## Tuning the pressure of Co (Pm-3m) by volume per atom

The question is at which volume per atom the pressure of Co (Pm-3m) reaches 17 GPa, within 2 GPa. Calculations with BLYP in VASP answer it. The permitted settings are 10.996, 11.496, 11.995, 12.495 and 13.995 Å³. Runs at other settings are not possible.

A first calculation at 11.995 Å³ yields 7 GPa. The value so far is too low. It is known that a smaller volume means a higher pressure. The next setting is chosen on the side this points to. That setting is 10.996 Å³. It gives 27 GPa. The last two runs define a straight line. It meets the target at about 11.50 Å³. At 11.496 Å³, the nearest setting, the value is 16 GPa. This is close enough to the target. No further runs are needed.